## Locating a crystal with a specified electronic permittivity among crystals that contain zinc

Among 14 crystals that contain zinc, a crystal with an electronic permittivity of 6.371, within 0.100, was sought. Candidates were calculated one after another with PBEsol in VASP 6.6.1.

The table below lists the minimum direct gap of the candidates, as obtained in earlier calculations.

| candidate | structure | minimum direct gap (eV) |
|---|---|---|
| MgZn2S3 | P3m1 | 2.258 |
| CaZnO2 | R3m | 1.599 |
| ZnGa2S4 | P-42m | 2.067 |
| ZnBe3O4 | Pm | 3.630 |
| ZnCN2 | I-42d | 3.856 |
| MgZnW2O8 | P2 | 3.131 |
| Ta2ZnO6 | P4_2/mnm | 2.804 |
| TiZnO3 | R3c | 2.869 |
| Zn3BeSe4 | P3m1 | 1.666 |
| V2Zn2O7 | C2/m | 2.112 |
| ZnSiO3 | Amm2 | 2.836 |
| ZnAl4CdO8 | F-43m | 3.199 |
| Sr2ZnMoO6 | I4/m | 2.432 |
| ZnAlGaO4 | Imma | 3.199 |

In selecting candidates, I relied on the trend found earlier for crystals that contain zinc: those with a larger minimum direct gap mostly showed a lower electronic permittivity.

First, MgZn2S3 was calculated, with a result of 5.373.

To bring the value up, the search moved to a smaller minimum direct gap: Zn3BeSe4, with 1.666 eV, gave 6.883.

Based on a linear estimate from the last two results, the target corresponded to a minimum direct gap of about 1.867 eV. Next came ZnGa2S4, the nearest remaining candidate (2.067 eV), which gave 6.307.

It was thus the crystal the search had aimed at, and no further candidates were examined.